# The in-plane stress of TlMo2BiO6 (Pmm2) as a function of biaxial strain in the (100) plane, with a search for a target value

For TlMo2BiO6 (Pmm2), I want the biaxial strain in the (100) plane that puts the in-plane stress at 4.506 GPa, within 1.000 GPa. The runs use r2SCAN+rVV10 in VASP. My calculations cover -3, -1.5, +1.5 and +3 % and nothing else.

My first run is at −3 % and yields −13.607 GPa. Because more stretching needs more tensile stress and the current value is too low, the next setting to try is +1.5 %. It gives 4.898 GPa. This falls within the tolerance, so I ended the search. By interpolation between the runs, the value would be exactly 4.506 GPa at about +1.40 %.